Which pressure gives HfTiPb2O6 (Amm2) a volume per atom of 13.507 Å³? We accept any result within 0.040 Å³. To find out, we run PBE calculations in CP2K. Keep in mind that only a few settings are available. They are 0, 1.5, 3 and 6 GPa.

First we try 6 GPa. We obtain 13.123 Å³. The current value is too low. Here the physics helps, since pressure lowers the volume per atom. The next setting is therefore 1.5 GPa. It gives 13.617 Å³. A straight line through the two latest points crosses the target at roughly 2.5 GPa. So we go to 3 GPa, the nearest setting. This gives 13.424 Å³. We are left with two neighbouring settings, 1.5 GPa and 3 GPa. Their results enclose the target, 13.507 Å³. Still, neither is close enough. The best we have is 3 GPa, which gives 13.424 Å³. A linear estimate puts the target at about 2.4 GPa.